The aim is to find, among 9 crystals that contain selenium, one with a transverse speed of sound of 1.511 km/s (tolerance 0.030 km/s). Each candidate is calculated in turn with RPBE in SIESTA. From earlier calculations, the candidates have the following mean nearest-neighbour distances:

\begin{tabular}{lr}
\hline
candidate & mean nearest-neighbour distance (Å) \\
\hline
Cd2SeS (P-4m2) & 2.63 \\
Zn2SeS (P-4m2) & 2.43 \\
BeCdSeS (P3m1) & 2.34 \\
Mg2Zn3Cd2Se7 (R3m) & 2.57 \\
CdPb2Se3 (P-3m1) & 3.05 \\
MgHgTeSe (R3m) & 2.72 \\
CdSe (zinc blende) & 2.71 \\
Mg2SeS (P-4m2) & 2.56 \\
CdHgSeS (P3m1) & 2.66 \\
\hline
\end{tabular}

Earlier results for crystals that contain selenium show that those with a larger mean nearest-neighbour distance mostly have a lower transverse speed of sound, which guides the choice. We start with Mg2Zn3Cd2Se7, which gives 2.047 km/s. Too high. Next is MgHgTeSe, with the larger mean nearest-neighbour distance of 2.72 Å, giving 1.501 km/s. That is within tolerance. This crystal is the one looked for, and the search ends.